## In search of the right pressure: the mean nearest-neighbour distance of Al4Ni2W3 (C222)

At which pressure does the mean nearest-neighbour distance of Al4Ni2W3 (C222) come to 2.577 Å, within 0.001 Å? I tried to answer this with PET-OMat-S calculations in UPET. Only the following settings could be computed: 0, 2.5, 5 and 7.5 GPa.

I started at 0 GPa and got 2.587 Å. So far the value was too high. It is well established that pressure usually brings the atoms closer together, so the next setting to try was 2.5 GPa, and it gave 2.577 Å. This falls within the tolerance, and I stopped there.